The question is: what strain along [010] under uniaxial stress brings the mean nearest-neighbour distance of ZrTiSe4 (P2/m) to 2.622 Å, to within 0.001 Å? The calculations use rVV10 in VASP. Runs can be done at -3, -2, -1 and 0 %, and at no other setting.

Run 1 is at 0 % and gives 2.630 Å. At this point the result is too high. It is known that stretching a crystal usually moves its atoms apart. Applying this, the next setting is -2 %, and the run gives 2.624 Å.

The linear estimate from the last two runs is about -2.7 %. At -3 %, the nearest available setting, the result is 2.621 Å. This result is within the tolerance, and the search ends after three runs.